### Effective hole mass among crystals that contain scandium

In this part we want to find which of 16 crystals that contain scandium has an effective hole mass of 0.78 mₑ, within 0.03 mₑ. The effective hole mass is calculated for one candidate at a time with PBE in VASP 6.6.1. The geometries were relaxed first, using PBEsol, and then kept fixed for these calculations. For each candidate, the minimum direct gap is known from previous calculations:

```
candidate   structure  minimum direct gap (eV)
Sc2InBN4         R-3m                      2.0
YSc2GaN4        I-4m2                      0.6
ScInN2          P-3m1                      1.2
MgSc4ZnO8       F-43m                      3.6
Sc2ReO5          P4/n                      0.7
YSc2InN4        I-4m2                      0.7
Sc2Cd3O6          R3m                      1.0
Sc2GaIn2N5         Cm                      2.0
Sc3Al2InN6       C2/m                      0.8
ScGaInN3         P3m1                      1.8
ScB4N5            R3m                      2.1
Sc3InN4          C2/m                      1.4
Sc3AlGaN5          Cm                      1.4
Sc2AlGaN4      P4/mmm                      0.8
ScInN2       I4_1/amd                      1.8
YSc2In2N5         R3m                      1.2
```

Earlier results for crystals that contain scandium show that those with a larger minimum direct gap mostly have a larger effective hole mass. We used this to guide which candidate to try.

The first candidate is ScInN2 (I4_1/amd), and its effective hole mass comes out as 0.56 mₑ.

The value is below the target, so we picked ScB4N5, which has a larger minimum direct gap (2.1 eV). Its result is 0.76 mₑ.

This crystal fits the target of 0.78 mₑ, and the search ends after two runs.